We want the biaxial strain in the (0001) plane at which the band gap of TiSiC2 (P3m1) comes to 1.127 eV, give or take 0.004 eV, and we are finding it with RPBE in GPAW 26.7.0. We can carry out the calculations at -2.4, -1.2, 0, +1.2 and +2.4 %, and at no other settings.

Starting from +1.2 %, we get 1.140 eV.

Since the value is too high and one run can't show the direction, we checked 0 % as well, which gives 1.118 eV.

We have run out of settings to try. 0 % and +1.2 % sit next to each other and their results straddle 1.127 eV, but neither is close enough. The better of the two is 0 %, giving 1.118 eV. A linear estimate places the target near +0.5 %.